# AlGa2N3 (Cm): share of N replaced by S needed for a given distance to the site's neighbours

For AlGa2N3 (Cm), the question is which share of N replaced by S gives a distance to the site's neighbours of 2.32 Å within 0.01 Å. Each run is a PBE calculation in VASP. Calculations are available only at 0, 5.56, 8.33 and 16.67 %.

The search begins at 5.56 % with a result of 2.29 Å. Since the result falls short of the target and a single run cannot show the direction, 8.33 % is tried next. The result is 2.30 Å. By linear estimate from the last two runs, the target lies near 13.9 %. The run at 16.67 %, the closest setting available, gives 2.32 Å. With 2.32 Å at 16.67 %, the result is within tolerance, and the search ends after three runs.